This section asks which biaxial strain in the (0001) plane gives Cd2PI (R3m) a minimum direct gap of 0.978 eV, within 0.005 eV, and answers it with mBJ calculations in VASP 6.6.1. The geometries come from an earlier relaxation with PBEsol. Calculations can be done at -1.5, -0.75, 0, +0.75 and +1.5 % and at no other setting.

At 0 %, the first run gives 0.936 eV. The result falls short of the target, and a single run gives no direction. A second run at -0.75 % yields 0.911 eV. A linear estimate from the last two runs puts the target at about +1.26 %. The nearest available setting, +1.5 %, gives 0.975 eV. This is within the tolerance, and the search ends.